# Finding the pressure that gives Zn3CdSe2S2 (P3m1) its wanted minimum optical phonon frequency

For Zn3CdSe2S2 (P3m1), we search for the pressure that yields a minimum optical phonon frequency of 30.1 cm⁻¹ within 0.7 cm⁻¹, running PBE calculations in the unnamed plane-wave code. We restrict the runs to 0, 2, 4, 6 and 8 GPa, and no intermediate settings are computed.

A first run at 0 GPa returns 35.5 cm⁻¹. With the first run at the edge of the range and its value too high, every remaining candidate lies on one side. The search turns to 4 GPa and obtains 29.8 cm⁻¹. This is within the tolerance of the target value, so the search ends.